We search for the biaxial strain in its plane that brings the mean nearest-neighbour distance of C (single layer) to 1.467 Å, allowing 0.002 Å, using PBEsol in ABINIT 10.8.3. Runs are possible only at 0, +0.8, +1.6 and +3.2 %, so the answer is limited to these settings.

We start at 0 % and obtain 1.421 Å. The current result is too low, and stretching a crystal usually moves its atoms apart. The search accordingly continues with +0.8 % and obtains 1.433 Å. A straight line through the last two runs reaches the target at about +3.07 %. The nearest available setting is +3.2 %, which gives 1.467 Å. With this, the target is met and the search is complete.